## Pressure as a control parameter for the lattice parameter a of TiNbMo2N4 (Cm)

For TiNbMo2N4 (Cm), the pressure required to bring the lattice parameter a to 10.3501 Å, within 0.0020 Å, was established by a series of MACE-MPA-0 calculations with MACE. The search is limited to the values 0, 1.5, 3 and 4.5 GPa, at which calculations can be performed.

The first calculation, performed at 0 GPa, yielded 10.3792 Å. The value obtained so far was too high. Since pressure usually shortens the lattice parameters, the search moved to 1.5 GPa, which gave 10.3639 Å.

A straight line through the last two runs reaches the target at about 2.9 GPa. The nearest available setting, 3 GPa, gave 10.3498 Å. The target of 10.3501 Å is thus met within the tolerance, and the search was concluded after three runs.